# Finding the share of Sr replaced by Ba that gives Sr2NbAlO6 (P4/mmm) the volume per atom we want

This example shows how to search for the share of Sr replaced by Ba that brings the volume per atom of Sr2NbAlO6 (P4/mmm) to 12.47 Å³, within 0.04 Å³. Each run is an r2SCAN calculation in the unnamed plane-wave code. We are limited to a fixed set of settings here, namely 0, 25, 50, 75 and 100 %, so no other values can be chosen.

We begin at 0 %, which gives 12.04 Å³. Because the first run was already at an extreme setting and came out too low, only settings in the other direction remain. We therefore move to 50 %, which gives 12.46 Å³. This is near enough to 12.47 Å³, so we stop after two runs.